Screening of crystals that contain oxygen by mean nearest-neighbour distance

Target for this search: a mean nearest-neighbour distance of 1.79 Å, within 0.02 Å, among 9 crystals that contain oxygen. The candidates are calculated one by one with HSE06 in VASP 6.6.1. As a guide, the mean atomic mass of each candidate is tabulated below.

```
candidate           mean atomic mass (u)
ZnSiO3 (R3c)                       28.29
CaSn2O5 (C2/c)                     44.69
Ta3NbGa4O16 (C2)                   48.78
LaYSi2O7 (C2)                      36.00
Sr2ZrSnO6 (P4/mmm)                 48.12
NaFeSb2O6 (R3)                     41.83
CaIn2O4 (spinel)                   47.67
V2GaInO8 (P-1)                     34.53
CeO2 (fluorite)                    57.37
```

The choice is guided by a trend seen in earlier results for crystals that contain oxygen: where the mean atomic mass is higher, the mean nearest-neighbour distance is mostly larger as well.

Starting with Ta3NbGa4O16, the result was 1.92 Å. The result exceeds the target. The next candidate is therefore NaFeSb2O6, whose mean atomic mass is lower at 41.83 u. Its result was 1.98 Å. For NaFeSb2O6, the result moved in the wrong direction. This shows that the mean atomic mass is not all that matters. The search continues with the remaining candidates. As the value is too high, the search moved to a lower mean atomic mass, choosing V2GaInO8 (34.53 u). The calculation gave 1.79 Å. This identifies the crystal in question, and no further candidates were examined.